# Which of the crystals that contain selenium meets the density target

Target: a density of 5.299 g/cm³, within 0.100 g/cm³, among 10 crystals that contain selenium. Calculations run one candidate at a time, with PBEsol in VASP. The mean atomic mass is already known for every candidate and is listed below.

| candidate | structure | mean atomic mass (u) |
|---|---|---|
| LiBiSe2 | P4/nmm | 93 |
| PbSe | rock salt | 143 |
| PtTeSe3 | cubic perovskite | 112 |
| Hf2Pd2Se2Br2O3 | P6mm | 85 |
| YSe2 | fluorite | 82 |
| SrPd3Se4 | P-43m | 90 |
| Sr2PbSe3 | P-3m1 | 103 |
| CdSe | P4_2/mmc | 96 |
| BeTeSe4 | I-4 | 75 |
| InSbSe4 | C2 | 92 |

In crystals that contain selenium, mean atomic mass is a useful guide, since earlier results mostly pair a higher mean atomic mass with a higher density.

The search begins with Sr2PbSe3, whose density is 5.807 g/cm³.

That is too high, so the next candidate should have a lower mean atomic mass: LiBiSe2, with 93 u, which gives 6.286 g/cm³.

Contrary to the rule of thumb, LiBiSe2 moved away from the target, so the mean atomic mass is not all that matters. The search continues. Since the value is too high, YSe2 is tried next for its lower mean atomic mass of 82 u. It gives 5.315 g/cm³.

Found after three runs: this crystal is within the tolerance of the target value.